Using UPET with PET-OMat-S, we calculate the volume per atom of 12 crystals of space group I4_1/amd one by one until one comes to 11.543 Å³, within 0.600 Å³.

The following table gives the known mean atomic mass for all candidates.

```
candidate,mean atomic mass (u)
BaGe2,94
MgO2,19
BaWO4,64
Ge,73
Cu2GeO4,38
GaAlN2,31
ZrHfN2,74
NaLuO2,57
YGaN2,47
AgBiS2,95
SrGa2,76
LiAg,57
```

Among crystals of space group I4_1/amd, a higher mean atomic mass has mostly gone with a larger volume per atom in earlier results, and the search uses this as a guide. Starting with GaAlN2, we obtain 9.088 Å³. Since the value is below the target, we turn to Cu2GeO4, with a higher mean atomic mass of 38 u. It returns 11.441 Å³. That meets the target of 11.543 Å³ within the tolerance. The search ends here, after two runs.